# Adjusting pressure to bring Bi3Sb2Te5 (R-3m) to a target change in volume per atom

Aim of these runs: find the pressure at which the change in volume per atom of Bi3Sb2Te5 (R-3m) comes to -6.105 % within 0.400 %. Method: PET-OMat-S, program: UPET. My calculations are restricted to 1.5, 3, 4.5 and 6 GPa, so the answer has to come from those runs.

Run 1, at 4.5 GPa, gives -8.395 %. Too low. With a single run I cannot tell the direction, so I make a second run at 1.5 GPa, which gives -3.197 %. The linear estimate from the last two runs is about 3.2 GPa. Nearest setting available: 3 GPa. Result: -6.019 %. That is within the tolerance, so I stop here after three runs.